Finding the strain along a shortest lattice vector under uniaxial stress that gives Bi2Te3 (single layer) a chosen electron affinity

The question now is at which strain along a shortest lattice vector under uniaxial stress the electron affinity of Bi2Te3 (single layer) reaches 4.460 eV, to within 0.010 eV. I answer it with PBEsol calculations in VASP. Runs are possible at 0, +1, +2 and +3 %, and at no other settings.

Starting at +1 %, I find 4.518 eV.

The result lies above the target, and a second run is needed to find the direction. At +2 % it comes out at 4.584 eV.

From a straight line through the two latest points I estimate about +0.1 %. So I run at 0 %, the nearest setting available, and find 4.456 eV.

That meets the target 4.460 eV within the tolerance, and I stop.